The question here is at which biaxial strain in the (001) plane the maximum atomic spin moment of MnCoNiPd (Pmmm) reaches 3.054 μB, within 0.007 μB. Calculations with PBEsol in GPAW answer it. One thing to be aware of is that the setting cannot be varied freely. Runs are possible at -1, -0.5, 0, +0.5 and +1 % and at no other values.

I started at 0 %, which gives 2.990 μB. Too low so far. To see which way the value moves, a second run was made at +0.5 %, with the result 3.024 μB.

The last two points, joined by a straight line, hit the target at about +0.94 %. The nearest setting to that is +1 %, which comes out at 3.056 μB. This is close enough to the target of 3.054 μB, and the search ends after three runs.

For reference, here is every run in the order it was done.

| strain (%) | max. spin moment of an atom (μB) |
|---|---|
| 0 | 2.990 |
| 0.5 | 3.024 |
| 1 | 3.056 |